# Tuning the mean nearest-neighbour distance of SiSn2C (R3m) by biaxial strain in the (0001) plane

To find the biaxial strain in the (0001) plane at which SiSn2C (R3m) had a mean nearest-neighbour distance of 2.1830 Å, within 0.0008 Å, a series of PBE calculations was run in CP2K 2026.2. Only the settings -1, -0.5, 0, +0.5 and +1 % were available for the runs.

The first value obtained, at -0.5 %, was 2.1712 Å.

The result up to this point had been too low. As stretching a crystal usually moves its atoms apart, 0 % lay on the side that should correct this, and it gave 2.1752 Å.

A linear estimate from the last two runs put the target at about +0.98 %, so the next run was made at the nearest available setting, +1 %. It gave 2.1832 Å.

The result lay within the tolerance of the target, so the search for 2.1830 Å was complete after three runs.

The runs were recorded as follows, listed in the order of execution.

```
strain (%)  mean nearest-neighbour distance (Å)
-0.5                                     2.1712
0                                        2.1752
1                                        2.1832
```